Question: at which biaxial strain in the (001) plane does the volume per atom of SrSnO3 (I4/mcm) reach 13.088 Å³, within 0.050 Å³? Calculations with r2SCAN in VASP 6.6.1 answer it. Runs are possible only at -3, -1.5, 0, +1.5 and +3 %.

A run at +3 % opens the search with 13.876 Å³. The value so far is too high. Since stretching a crystal usually gives it more volume, the next run uses +1.5 %. It gives 13.591 Å³. The last two runs, joined by a straight line, point to about −1.1 %. The next run, at −1.5 %, the nearest available setting, gives 13.059 Å³. The run at −1.5 % gives 13.059 Å³, close enough to 13.088 Å³. That ends the search after three runs.